A series of PBE calculations with the unnamed plane-wave code was used to identify the pressure at which the mean nearest-neighbour distance of Ni6Pt2Si7Ge (Pm) comes to 2.31 Å, within 0.01 Å. Calculations are available only at the following settings: 0, 5, 10 and 15 GPa.

The first setting, 10 GPa, gives a value of 2.29 Å.

It is known that pressure usually brings the atoms closer together. As the value so far was too low, the search moved to 0 GPa, where the result was 2.33 Å.

A straight line through the last two runs reaches the target at about 5.0 GPa. The nearest available setting, 5 GPa, gives 2.31 Å.

This agrees with the target of 2.31 Å within the tolerance, and the search ends after three runs.